This search goes through 10 crystals of four elements looking for an effective hole mass of 1.08 mₑ, within 0.05 mₑ. We run LDA in VASP 6.6.1 on one candidate at a time. Here is the band gap of every candidate, as found in earlier calculations.

| candidate | structure | band gap (eV) |
|---|---|---|
| Mg2CdHg2S5 | I-4m2 | 0.843 |
| Li5GaTeN2 | P4/mmm | 0.494 |
| Zn3Cd2Te4Se | Imm2 | 0.743 |
| CaCdSi2O6 | C2/c | 3.600 |
| Mg3ZnCd4S8 | Pm | 1.722 |
| YScAl2O6 | I-42m | 2.949 |
| SiGe2SnO8 | Immm | 2.066 |
| BaLiTeF | P4/nmm | 2.496 |
| RbKSn2O3 | R-3m | 0.823 |
| YScAl2N4 | P2/m | 0.475 |

Previous calculations on crystals of four elements show a pattern: where the band gap is larger, the effective hole mass is mostly larger as well. This steers our choice.

1. The first candidate is YScAl2N4, and it gives 0.47 mₑ.
2. The value is too low, so we went for Mg3ZnCd4S8, which has a larger band gap of 1.722 eV. It gives 0.46 mₑ.
3. With Mg3ZnCd4S8, the value went the wrong way. So the band gap is only part of the picture, and we continue. To bring the value up to the target, we chose a crystal with a larger band gap, namely YScAl2O6 at 2.949 eV. The result is 1.05 mₑ.

With that, we have found the crystal we wanted, and no further candidates need checking.